## Which of the crystals that contain hafnium has the wanted formation energy

Below, 15 crystals that contain hafnium are examined one at a time until one has a formation energy within 0.100 eV/atom of −1.087 eV/atom. Each formation energy is calculated with PBE in VASP.

We already have the mean nearest-neighbour distance of every candidate from earlier calculations. These values are:

| candidate | structure | mean nearest-neighbour distance (Å) |
|---|---|---|
| HfTeH2O6 | R-3 | 1.57 |
| BaHfNCl | R3m | 2.53 |
| Hf2TiN3 | I4/mmm | 2.19 |
| MgHf11Si8 | P4/m | 2.62 |
| Sr2HfTaO6 | C2/m | 2.15 |
| ZrHfTi2N4 | I-4m2 | 2.19 |
| HfWO4 | I-4m2 | 2.03 |
| Hf3GeO8 | Amm2 | 2.01 |
| Ba2ZrHfSe6 | P-3m1 | 2.87 |
| HfCdO3 | R3c | 2.10 |
| ZrHfSn2O8 | Cmm2 | 2.09 |
| Hf4CN2 | I4/mmm | 2.24 |
| HfTa | R-3m | 2.96 |
| Ba3HfF10 | Pmmm | 2.40 |
| HfTa3O8 | C2/m | 2.04 |

Among crystals that contain hafnium, a larger mean nearest-neighbour distance has mostly gone with a higher formation energy in earlier results. We use this to pick the next candidate.

We start with ZrHfSn2O8. Its formation energy is −2.530 eV/atom.

Too low. Moving to a larger mean nearest-neighbour distance, the search takes MgHf11Si8, at 2.62 Å, which returns −0.741 eV/atom.

A straight line through the last two results puts the target at a mean nearest-neighbour distance of about 2.52 Å. Of the remaining candidates, BaHfNCl comes nearest (2.53 Å), and it gives −1.229 eV/atom.

The search ends here without a match. Judging by the results so far and the rule that guided the search, the crystal we are looking for should have a mean nearest-neighbour distance between 2.53 Å and 2.62 Å, but none of the candidates not yet computed falls in that range. The closest result came from BaHfNCl, at −1.229 eV/atom.